The biaxial strain in the (001) plane is varied until the band gap of Mg2ZnO3 (C2/m), calculated with PBE0@PBE in GPAW 26.7.0, lies within 0.008 eV of 5.403 eV. These calculations use structures previously relaxed with PBEsol. The choice is limited to -3, -2, -1 and 0 %, since runs are possible only there.

At 0 %, the first run gives 5.347 eV. Too low at the end of the range: the first run leaves only one side to search. Running -2 % next gives 5.457 eV. A straight line through the last two runs reaches the target at about -1.0 %. The nearest available setting, -1 %, gives 5.404 eV. The result is within the tolerance, and no further run is needed.